## Finding the pressure that gives CdF2 (fluorite) the wanted band gap

The target is a band gap of 3.19 eV for CdF2 (fluorite), within 0.02 eV, and the setting to be found is the pressure. All runs use PBE in FLEUR MaX-R8.1. The calculations were performed on crystal structures previously relaxed with r2SCAN. Runs are possible at 0, 4, 8 and 12 GPa and at no other setting.

Starting at 0 GPa, the calculation gives 3.06 eV. The starting setting sat at the edge of what is available, and the value it produced is too low. That leaves only settings on one side. Running 8 GPa next gives 3.28 eV. The straight line through the last two points crosses the target at about 4.7 GPa. Running at 4 GPa, the closest available setting, gives 3.18 eV. That result is close enough to 3.19 eV, and the search stops.